## Finding the share of Ti replaced by Pb at which Ti2CN (Pmmn) reaches a target lattice parameter c

We determine at what share of Ti replaced by Pb the lattice parameter c of Ti2CN (Pmmn) comes to 6.04 Å within a tolerance of 0.03 Å. The calculations are carried out with PBEsol in the unnamed code. Within the present set of calculations, the setting can take only the values 0, 6.25, 12.5 and 25 %, and values in between are not accessible.

Starting at 12.5 %, we obtain 6.21 Å. This value is too high, and since a single run does not show which way to go, a second run is made at 6.25 %. It gives 6.09 Å. Since the previous step was in the right direction but too short, we proceed to 0 %, where the result is 6.02 Å. With 6.02 Å at 0 %, the target of 6.04 Å is met, and the search ends after three runs.